Target: a surface energy of 2.4 J/m², within 0.1 J/m². Candidates: 12 films with (11-20) faces. Method: PBE in GPAW 26.7.0, one candidate per run.

Earlier calculations provide the following values of mean nearest-neighbour distance.

| candidate | crystal structure | film | mean nearest-neighbour distance (Å) |
|---|---|---|---|
| Ge2SnTe2Se(11-20) | P3m1 | 6.3 Å | 2.67 |
| CaGa2GeTe(11-20) | P6_3mc | 8.5 Å | 2.69 |
| CoPdSeO(11-20) | R3m | 9.5 Å | 2.02 |
| Al3As2P(11-20) | P3m1 | 7.9 Å | 2.41 |
| AlAgO2(11-20) | R-3m | 4.4 Å | 1.89 |
| Li3As(11-20) | P6/mmm | 9.0 Å | 2.46 |
| Al2TeC(11-20) | R3m | 5.5 Å | 2.11 |
| Al2InSb3(11-20) | P3m1 | 9.0 Å | 2.71 |
| MnNiGe(11-20) | P6_3/mmc | 6.1 Å | 2.47 |
| SiGe2Pb(11-20) | R3m | 8.5 Å | 2.52 |
| SiC(11-20) | R-3m | 10.8 Å | 1.71 |
| SiGeC(11-20) | P3m1 | 10.0 Å | 1.94 |

In earlier results for films with (11-20) faces, a lower surface energy mostly comes with a larger mean nearest-neighbour distance. Candidates are chosen with this in mind.

The first candidate is Al2InSb3(11-20). Its surface energy comes out at 0.4 J/m². Since this is too low, a crystal with a smaller mean nearest-neighbour distance is taken next: SiC(11-20), with a mean nearest-neighbour distance of 1.71 Å, which gives 2.4 J/m². It meets the target within the tolerance. The search ends after two runs.